Using Quantum ESPRESSO at the rev-vdW-DF2 level, we looked for a crystal among 8 crystals that contain phosphorus whose elastic constant C33 is 41.8 GPa, within 0.9 GPa, one calculation at a time. Earlier calculations give the formation energy of each candidate:

| candidate | formation energy (eV/atom) |
|---|---|
| AlSiPS (P3m1) | -0.5761 |
| AlSnPS (P3m1) | -0.4439 |
| P2Te2Se (R-3m) | 0.0927 |
| PCl3 (P6_3) | -0.8186 |
| GaP (P-6m2) | 0.0442 |
| BP (P6_3/mmc) | -0.0187 |
| PBr3 (P6_3) | -0.5881 |
| PI3 (P6_3) | -0.3743 |

For crystals that contain phosphorus, earlier results show that a higher formation energy mostly goes with a higher elastic constant C33. The choice of candidate follows this.

Starting with BP, we obtain 30.0 GPa.

Since the value falls short, we chose P2Te2Se, with a higher formation energy of 0.0927 eV/atom, and obtained 41.2 GPa.

This meets the target of 41.8 GPa, so it is the crystal in question.